The aim of this search is to identify, among 10 films with (100) faces, one whose electron affinity equals 4.797 eV to within 0.100 eV. Each candidate was calculated individually with Quantum ESPRESSO 7.5 at the PBE level.

The table below gives the band gap of each candidate, taken from earlier calculations.

```
candidate        crystal structure                     film  band gap (eV)
Ga3As2N(100)                  Imm2                    7.6 Å          1.176
AlIn2Cu3O6(100)               C2/m                   14.3 Å          0.165
ScAl2Ga3N6(100)                  –  10 Å, Sc at the surface          2.175
GeSnO4(100)                 Pmn2_1                    9.3 Å          0.396
AlGa4P5(100)                 I-4m2                    7.8 Å          1.318
Ga4InP5(100)                  Imm2                    5.9 Å          0.604
CaH2(100)                     Pnma                   11.8 Å          3.133
ZnCd2Te3(100)                I-4m2                    9.1 Å          1.433
TiO2(100)                     Pbcn                    4.6 Å          3.087
Zn4CdS5(100)                 I-4m2                    7.8 Å          2.042
```

Earlier results for films with (100) faces show that those with a larger band gap mostly have a smaller electron affinity, and this trend was used to guide the choice of candidates.

The calculation for AlIn2Cu3O6(100), the first candidate, gives 5.498 eV. Since the result is too high, a candidate with a larger band gap was selected, namely Ga4InP5(100) (0.604 eV), which gives 4.781 eV. This crystal is therefore the one sought, and the search ends here.